This entry documents a search for the share of In replaced by Y at which AlGa3In4N8 (Pm) attains a density of 6.42 g/cm³ (tolerance 0.05 g/cm³), using LDA in CP2K 2026.2. The search is restricted to the computed settings, namely 0, 25, 50 and 75 %.

Starting at 75 %, the value obtained is 5.50 g/cm³. A value that is too low at the outermost setting leaves only one direction open. This was the outcome of the first run, and the search continued with 50 %, which gave 5.79 g/cm³. The direction was correct, but the target was not yet reached. At 25 %, the result is 6.10 g/cm³. Moving further in the same direction, the next run is made at 0 %. It gives 6.43 g/cm³. With this result the target of 6.42 g/cm³ is met within the tolerance, and the search ends. An interpolation between the runs places the exact value of 6.42 g/cm³ near 0.8 %.